**Search among crystals of space group P4/nmm that contain oxygen for a crystal with a prescribed band gap**

Among 10 crystals of space group P4/nmm that contain oxygen, one with a band gap of 1.86 eV, within 0.10 eV, was sought. The band gap was calculated for one candidate at a time with VASP at the PBE level. Prior to these calculations, the structures were relaxed with PBEsol.

For all candidates, the mean atomic mass was known beforehand. The values are given below.

```
candidate   mean atomic mass (u)
LaCrSbO                    82.17
BaSrScTaO6                 54.69
BaSrHfSnO6                 61.81
BaSrZrHfO6                 59.07
BaZrNbPbO6                 62.47
CeHfO4                     63.77
BaSrHfTiO6                 54.73
LaCrAsO                    70.46
LaCrBiO                   103.97
Sb2PClO                    65.19
```

Earlier results for crystals of space group P4/nmm that contain oxygen show that those with a higher mean atomic mass mostly have a smaller band gap. This is used to guide the choice of candidates.

1. A first calculation for BaSrScTaO6 gave 3.18 eV.
2. A result above the target was obtained, so Sb2PClO was selected, having a higher mean atomic mass of 65.19 u. The calculation gave 0.00 eV.
3. Drawing a straight line through the previous two results pointed to a mean atomic mass of about 59.05 u. Among those left, BaSrZrHfO6 (59.07 u) was closest. Its result was 3.41 eV.
4. A linear estimate from the last two results placed the target at a mean atomic mass of about 61.85 u. The nearest candidate left was BaSrHfSnO6 (61.81 u), which gave 2.60 eV.
5. The value exceeds the target. Accordingly, CeHfO4, whose mean atomic mass is higher at 63.77 u, was calculated next and yielded 1.92 eV.

This crystal meets the tolerance and is recorded as the result of the search, which required five runs.